Using LDA in CP2K, we look for the share of Ca replaced by Mg that brings the formation energy of Ca3N2 (R-3c) to -0.856 eV/atom, within 0.004 eV/atom. We restrict the search to 0, 33.3, 50, 83.3 and 100 %, since these are the only settings at which a run is possible.

Our first setting is 33.3 %. It gives -0.956 eV/atom.

The result is below the target. To find the direction, we run at 0 % as well, and obtain -1.075 eV/atom.

If we draw a straight line through the last two results, it hits the target near 61 %. At 50 %, the nearest setting, we obtain -0.903 eV/atom.

The last step goes the right way but not far enough, so we move on to 83.3 %. It gives -0.865 eV/atom.

The direction is right and the step too short, so we continue to 100 % and obtain -0.845 eV/atom.

The target, -0.856 eV/atom, lies between the results for 83.3 % and 100 %, but neither is within the tolerance. The closest is 83.3 %, with -0.865 eV/atom. A straight line between the two results reaches the target at about 91 %.